Using UPET at the PET-OMat-S level, we search for the biaxial strain in the (0001) plane at which the volume per atom of InAlN2 (R-3m) equals 11.033 Å³ within 0.030 Å³. Runs could be performed exclusively at -1, 0, +1 and +2 %, and no intermediate settings were considered.

At −1 %, the first result is 10.517 Å³.

The current value is too low. As stretching a crystal usually gives it more volume, the appropriate next setting is +1 %, for which the calculation returned 10.874 Å³.

A straight line through the last two runs reaches the target at approximately +1.9 %. The nearest available setting, +2 %, gives 11.051 Å³.

This falls within the tolerance, and the search is accordingly concluded.